Search over biaxial strain in the (010) plane for TaGaO4 (Cmc2_1). Goal: strain normal to the plane -1.050 % ± 0.200 %. Each run uses PBE in VASP. The available settings are limited to -2, -1, +1 and +2 %.

The first run, at +2 %, gives -1.893 %.

The last result was too low. Given that a crystal that is stretched in a plane usually gets thinner across it, -1 % is chosen next. It yields 0.965 %.

The last two runs, joined by a straight line, put the target near +1.1 %. The run at +1 %, the closest setting available, gives -0.952 %.

The target is -1.050 %, and this result is within tolerance. The search ends after three runs.